The task is to identify which of 9 crystals that contain germanium has a mean nearest-neighbour distance within 0.030 Å of 2.408 Å, calculating the mean nearest-neighbour distance with PBEsol in GPAW 26.7.0 for one candidate at a time. The mean atomic mass of each candidate is already known and listed below.

| candidate | structure | mean atomic mass (u) |
|---|---|---|
| Ba2SiGe | Amm2 | 94 |
| GeSiC2 | P3m1 | 31 |
| Ge3Sn2Te3Se2 | Cm | 100 |
| Zr2SiGeS2 | P-4m2 | 58 |
| Cu4SiGe | Imma | 59 |
| Si7Ge3 | Imm2 | 41 |
| Pd3PtSi2Ge2 | Pm | 89 |
| NiIrSiGe | Pmn2_1 | 88 |
| Ge3C2 | Imm2 | 48 |

Among crystals that contain germanium, a higher mean atomic mass has mostly gone with a larger mean nearest-neighbour distance in earlier results, and the search uses this as a guide. For Ge3Sn2Te3Se2, the first candidate, the mean nearest-neighbour distance comes out at 2.767 Å. That is too high, so a crystal with a lower mean atomic mass comes next: Cu4SiGe, with a mean atomic mass of 59 u. It gives 2.405 Å. With this result the crystal in question is found, after two runs.